Goal: find which of 9 crystals of space group Immm that contain sulfur has a density of 3.9 g/cm³, within 0.1 g/cm³. We calculate the density one candidate at a time with PBE in the unnamed plane-wave code.

Known mean atomic mass values for the candidates:

| candidate | mean atomic mass (u) |
|---|---|
| Zr2S | 72 |
| ZrHfS3 | 73 |
| Zr3S2 | 68 |
| ZnS | 49 |
| EuS3 | 62 |
| Yb2Be2SiS2 | 65 |
| MgPtS3 | 63 |
| MgCdSeS2 | 56 |
| ScInS3 | 51 |

Earlier work on crystals of space group Immm that contain sulfur suggests a rule of thumb: where the mean atomic mass is higher, the density is mostly higher too. We follow it here. Starting with MgCdSeS2: 3.2 g/cm³. Too low, so we chose Zr3S2, with a higher mean atomic mass of 68 u. It gives 6.0 g/cm³. A straight line through the last two results puts the target at a mean atomic mass of about 59 u. Of those left, EuS3 (62 u) is closest, and it gives 3.6 g/cm³. Linear estimate: a mean atomic mass of about 63 u. The nearest remaining candidate is MgPtS3 at 63 u, which gives 5.1 g/cm³. Stopping the search for now, with the target of 3.9 g/cm³ not reached. Based on the rule behind the search and the results in hand, the crystal would need a mean atomic mass in the range 62 u to 63 u, and none of the remaining candidates is in that range. The closest value came from EuS3: 3.6 g/cm³.